We search for the share of Co replaced by Ni that brings the formation energy of Co3RhRu (Cm) to 0.1025 eV/atom, within 0.0010 eV/atom, using r2SCAN calculations in VASP. Calculations are available only at 0, 33.3, 66.7 and 100 %.

Starting at 33.3 %, the result is 0.0978 eV/atom. This is too low, and one run does not show which way to go. A second run at 100 % gives 0.0826 eV/atom. A linear estimate from the last two runs gives about 13 %. The closest setting available is 0 %, which yields 0.1023 eV/atom. This is within tolerance of the target, 0.1025 eV/atom, and the search ends after three runs.